## A target minimum optical phonon frequency sought within crystals of space group P6_3/mmc

From a set of 8 crystals of space group P6_3/mmc, a crystal with a minimum optical phonon frequency of 62 cm⁻¹ (tolerance 3 cm⁻¹) is sought. The calculations are carried out with AM05 in SIESTA, for one candidate at a time. The following table lists the volume per atom of the candidates, taken from previous calculations.

| candidate | volume per atom (Å³) |
|---|---|
| CaCuSb | 22.801 |
| CaCuP | 18.079 |
| Rh | 13.531 |
| Cu | 11.160 |
| CaCuAs | 19.628 |
| GaCuO2 | 11.064 |
| TiMoN2 | 9.628 |
| Mg2PtSn | 19.641 |

Previous results for crystals of space group P6_3/mmc suggest that the minimum optical phonon frequency is mostly lower when the volume per atom is larger, and the candidates are chosen accordingly.

1. For the first candidate, CaCuAs, the calculation yields 84 cm⁻¹.
2. That is too high, so the next candidate has a larger volume per atom: CaCuSb, at 22.801 Å³. It gives 25 cm⁻¹.
3. A straight line through the last two results puts the target at a volume per atom of about 20.811 Å³. Among the remaining candidates, Mg2PtSn comes nearest, with 19.641 Å³, and it gives 54 cm⁻¹.

The search ends here without a match. Judging by the results obtained so far and by the rule that guided the search, the crystal sought should have a volume per atom between 19.628 Å³ and 19.641 Å³, yet none of the candidates not yet computed falls within that interval. The closest value found was that of Mg2PtSn, at 54 cm⁻¹.